Data on Pt (fcc): volume per atom versus isotropic strain

The aim here is to find the isotropic strain at which the volume per atom of Pt (fcc) reaches 16.70 Å³ within 0.07 Å³, using r2SCAN calculations in the unnamed code. Runs are available at 0, +0.5, +1, +1.5, +2, +2.5 and +3 % and at no other settings, which means the setting in question can only be one of these.

At +1.5 %, the first value obtained is 16.01 Å³.

It is known that a stretched lattice has more volume per atom. With the current value too low, this pointed the search toward +3 %, and the run there gave 16.73 Å³. Since the value is within the tolerance, the search ends at this run, having used two runs in total.